Using LDA in CP2K, we searched among 11 crystals of three elements for one whose transverse speed of sound is 4.9 km/s, allowing a deviation of 0.1 km/s, and calculated the candidates one by one.

Below, each candidate appears with its mean atomic mass, which was available from the outset.

```
candidate        mean atomic mass (u)
Cd2TeS (R3m)                       96
Al2PN (P-4m2)                      25
ZrSnO4 (P2_1/c)                    46
Cd2TeSe (P3m1)                    108
ScAlP2 (P3m1)                      33
ZnSn3S4 (Pm-3m)                    69
Si5GeSn2 (Amm2)                    56
Pb2TeS (R-3m)                     144
ScAlO3 (R3c)                       24
AlGa2Sb3 (P3m1)                    89
In2SbAs (P-4m2)                   107
```

Within crystals of three elements, earlier results show the mean atomic mass and the transverse speed of sound moving in opposite directions for the most part, with a higher mean atomic mass mostly meaning a lower transverse speed of sound, and this informed the order of the search.

Our starting point was Pb2TeS, for which the calculation gave 2.0 km/s.

With the value below the target, we moved to ZrSnO4, whose mean atomic mass of 46 u is lower, and found 3.8 km/s.

That was lower than wanted, so the search continued with ScAlO3, which has a lower mean atomic mass at 24 u. Its result was 5.1 km/s.

The last two results, joined by a straight line, suggest a mean atomic mass of about 27 u. The nearest remaining candidate is Al2PN (25 u), for which we found 4.9 km/s.

With this result the sought crystal had been found, and no further candidates were examined.